Elastic constant C11 of crystals with the rock-salt structure: selection of a candidate

The aim is to find which of 12 crystals with the rock-salt structure has an elastic constant C11 of 91.70 GPa, within 9.00 GPa. The elastic constant C11 is calculated for one candidate at a time with WC in GPAW.

The table below lists the volume per atom of each candidate, taken from earlier calculations.

| candidate | volume per atom (Å³) |
|---|---|
| LiBr | 20.044 |
| LiI | 25.962 |
| BaSe | 35.409 |
| LaS | 24.568 |
| InN | 12.544 |
| TaC | 11.015 |
| LaTe | 32.692 |
| BaS | 32.020 |
| PdSe | 17.761 |
| SrTe | 36.082 |
| CeS | 22.178 |
| BaO | 20.990 |

The choice was guided by earlier results for crystals with the rock-salt structure, in which a larger volume per atom mostly comes with a lower elastic constant C11.

Starting with TaC, the calculated elastic constant C11 is 768.13 GPa. The value is above the target, and SrTe, with a larger volume per atom of 36.082 Å³, is tried next. It gives 87.55 GPa. This crystal is therefore the one that was looked for.